For CoNiSn2 (Pmm2), the Fermi velocity depends on the strain along [100] under uniaxial stress. Runs with rVV10 in VASP find the strain along [100] under uniaxial stress that gives 2.78 ×10⁵ m/s, within 0.02 ×10⁵ m/s. The crystal structures were relaxed beforehand with PBE, a different method. Only the settings -1.2, 0, +1.2 and +2.4 % can be computed.

Start at -1.2 %. The run gives 3.27 ×10⁵ m/s. The value from the first run is too high. That run used an extreme setting, so only one direction is left. We take +1.2 % next. The result is 2.90 ×10⁵ m/s. Drawing a straight line through the last two results points to about +2.0 %. The next run is at +2.4 %, the nearest possible. It gives 2.79 ×10⁵ m/s. This lies within the tolerance. The search is complete after three runs.

All runs described above are given below, in order.

```
strain (%)	mean Fermi velocity (×10⁵ m/s)
-1.2	3.27
1.2	2.90
2.4	2.79
```